For SiGeN2O (Cm), the biaxial strain in the (100) plane is changed until the volume per atom is 12.76 Å³, within 0.03 Å³. All runs are done with r2SCAN in VASP. Only the values -2.25, -1.5, -0.75 and 0 % can be sampled in the calculations.

The first run, at -2.25 %, gives 12.42 Å³.

The value is too low at this point. We moved to -0.75 %, since stretching a crystal usually gives it more volume. The new value is 12.77 Å³. The value is within the tolerance. No further runs are needed. The search took two runs.